# Shear strain between [001] and [010] needed for a chosen band gap in Li4TiO4 (Cmcm)

At which shear strain between [001] and [010] does the band gap of Li4TiO4 (Cmcm) reach 4.657 eV, within 0.004 eV? We answer this with PBEsol calculations in VASP. We can only run the calculations at 0, +2.25, +4.5 and +6.75 %.

Starting at 0 % yields 4.673 eV. After a first run at the end of the range that came out too high, only one direction is left. +2.25 % gives 4.659 eV. This is within the tolerance, so the search ends.